# Finding the share of Se replaced by S that gives Zn4TeSe3 (Amm2) a target mean nearest-neighbour distance

For Zn4TeSe3 (Amm2), I want the share of Se replaced by S that puts the mean nearest-neighbour distance at 2.386 Å, within 0.005 Å. The runs use PBEsol in VASP 6.6.1. I can give results for 0, 33.3, 66.7 and 100 % only, since these are the settings at which runs are possible.

Starting at 100 %, I get 2.360 Å.

The first run uses the setting at one end of the range and gives a value that is too low. Only settings on one side remain, so 66.7 % comes next. It gives 2.387 Å.

It meets the target of 2.386 Å within the tolerance, so I made no further runs.